Determination of the pressure at which Hf3TiS8 (I-42m) attains a prescribed density

At which pressure does the density of Hf3TiS8 (I-42m) come to 6.26 g/cm³, within 0.02 g/cm³? Calculations with PBEsol, carried out in GPAW 26.7.0, are used to answer this. Only the settings 0, 3, 6 and 9 GPa are available for the runs.

The search begins at 0 GPa, where the result is 5.93 g/cm³.
The current value is too low. It is known that pressure raises the density, so the search continues with 6 GPa, which yields 6.26 g/cm³.
The target is thus met within the tolerance, and the search concludes after two runs.